**Adjusting the pressure to set the lattice parameter a of CdH6C2 (P2_1/c)**

We seek the pressure at which CdH6C2 (P2_1/c) has a lattice parameter a of 6.371 Å, to within 0.030 Å, and determine it with r2SCAN+D4+SOC calculations in the unnamed code. For this question the available settings are 0, 2, 4 and 6 GPa, and the answer must be drawn from among them.

The first run, at 0 GPa, gives 7.052 Å. It helps here to recall that pressure usually shortens the lattice parameters. The value obtained so far is too high, so the next run uses 4 GPa, on the side this indicates, and yields 6.501 Å. The last step went the right way but not far enough, so the next run is made further on, at 6 GPa. It gives 6.355 Å. The target of 6.371 Å is thus met within the tolerance, and the search ends. Exactly 6.371 Å would lie, by interpolation between the runs, at about 5.78 GPa.